Calculations with PBEsol in Quantum ESPRESSO are used to find a biaxial strain in the (0001) plane for SiGe (P-6m2). At that setting, the Young's modulus should equal 132.60 GPa within 1.00 GPa. Calculations are available only at the following settings: 0, +1.2, +2.4 and +3.6 %.

A first calculation at 0 % yields 137.24 GPa. The value from the first run is too high. That run used the outermost setting, so nothing lies further in that direction. We therefore turn to +1.2 %, and obtain 132.07 GPa. That value falls within the tolerance, and the search stops here.